This search concerns HfTi4Se10 (P-3m1): which biaxial strain in the (0001) plane gives an in-plane stress of −1.0 GPa, within 0.2 GPa? Each run is a PBE+D3(BJ) calculation in GPAW. We can only run the calculations at -1.6, -0.8, +0.8 and +1.6 %.

We start at +1.6 % and get 2.1 GPa. So far the result is too high. We know that more stretching needs more tensile stress, so the next run uses +0.8 %. It gives 1.1 GPa. Following a straight line through the two latest results, the target should lie near −0.88 %. The run at −0.8 %, the nearest setting, gives −1.1 GPa. The run at −0.8 % gives −1.1 GPa, which meets the target of −1.0 GPa. The search ends here after three runs.

The runs described above are summarized below in the order they were performed.

```
strain (%)  in-plane stress (GPa)
1.6                           2.1
0.8                           1.1
−0.8                         −1.1
```